Finding the pressure that gives HfTi3Se8 (C2/m) a desired lattice parameter b

We want to find the pressure at which HfTi3Se8 (C2/m) has a lattice parameter b of 7.210 Å, to within 0.003 Å, using PET-MAD-S 1.6 calculations in UPET. Calculations are available only at the following settings: 0, 0.5, 1, 1.5 and 2 GPa.

At 0 GPa, the first run gives 7.227 Å. The value so far is too high. Since pressure usually shortens the lattice parameters, the next setting to try is 0.5 GPa, which gives 7.208 Å.

With that, the target is met within the tolerance, and the search ends. If exactly 7.210 Å is wanted, interpolation between the runs suggests about 0.447 GPa.